The aim is to find the share of S replaced by As at which KYS2 (R-3m) has a lattice parameter c of 23.1874 Å (within 0.0500 Å), using PET-OMat-S calculations carried out with UPET 0.3.1. At 0, 7.14, 12.5 and 25 %, and at no other setting, runs could be performed.

Starting at 12.5 %, the calculation yields 22.4387 Å.

With the result too low and no direction yet known, a second calculation at 25 % gives 23.1832 Å. The result meets the target of 23.1874 Å within the tolerance, which ends the search.